This search concerns In2CdTe2Se2 (C2) and its band gap. The target is 0.758 eV, with a tolerance of 0.010 eV. The setting to vary is the strain along [100] under uniaxial stress, and the runs use PBE in Quantum ESPRESSO 7.5. The only settings that can be computed are -3, -1.5, 0, +1.5 and +3 %.

The search starts at 0 %. The result is 0.707 eV. The value so far is too low. The direction of change is not yet known. A run at +1.5 % is made to find it. It gives 0.763 eV. This value is close enough to 0.758 eV. The search ends after two runs. An interpolation between the runs puts exactly 0.758 eV at about +1.37 %.